Here the task is to find, among 12 films that contain oxygen, a crystal with a minimum direct gap of 0.6 eV, within 0.1 eV. The minimum direct gap is calculated in CP2K with PBE+D3(BJ), candidate by candidate.

For each candidate the mean nearest-neighbour distance is already known from earlier work of this kind and appears in the table that follows.

\begin{tabular}{lrrr}
\hline
candidate & crystal structure & film & mean nearest-neighbour distance (Å) \\
\hline
SnO2(100) & rutile & 9.7 Å & 2.07 \\
LiGaO2(110) & P4/mmm & 4.2 Å & 1.98 \\
In2O3(0001) & R-3c & 7.3 Å & 2.10 \\
Bi2TeO2(101) & I4/mmm & 11.3 Å & 2.45 \\
SrCuO2(001) & Cmcm & 7.8 Å & 2.04 \\
Zn3SO2(100) & Imm2 & 5.2 Å & 1.98 \\
Ga2SiGeO7(010) & Cm & 12.2 Å & 1.74 \\
GeSnO4(100) & P-42\_1m & 9.2 Å & 1.92 \\
SiO2(0001) & P3\_221 & 5.5 Å & 1.58 \\
TeO2(001) & P4\_32\_12 & 9.3 Å & 1.95 \\
In2Si2O7(110) & C2/m & 10.3 Å & 1.73 \\
MgO(001) & rock salt & 12.7 Å & 2.12 \\
\hline
\end{tabular}

Earlier results for films that contain oxygen show that those with a larger mean nearest-neighbour distance mostly have a smaller minimum direct gap. This relation guides the choice among the candidates.

The first candidate is GeSnO4(100), whose minimum direct gap comes out as 1.3 eV.

The result is too high. The next candidate therefore has a larger mean nearest-neighbour distance: In2O3(0001), at 2.10 Å, which gives 1.5 eV.

With In2O3(0001), the value moved away from the target instead of toward it. Evidently the mean nearest-neighbour distance is not the only factor, and the search goes on. Since the value is too high, Bi2TeO2(101) is chosen next for its larger mean nearest-neighbour distance of 2.45 Å. It yields 0.7 eV.

It is thus the crystal that was looked for.